### Dependence of the band gap of CdCl2 (R-3m) on biaxial strain in the (0001) plane

Target: a band gap of 3.265 eV ± 0.010 eV for CdCl2 (R-3m). Setting varied: biaxial strain in the (0001) plane. Method: PBE+D3(BJ) in VASP. Runs are available only at 0, +1, +2 and +3 %.

A first calculation at 0 % yields 3.426 eV.

A run at one limit of the range gave a value that is too high. The search can only move inward from there. Next comes +2 %, with a result of 3.268 eV. The result matches the target of 3.265 eV within the tolerance, so the search stops after two runs.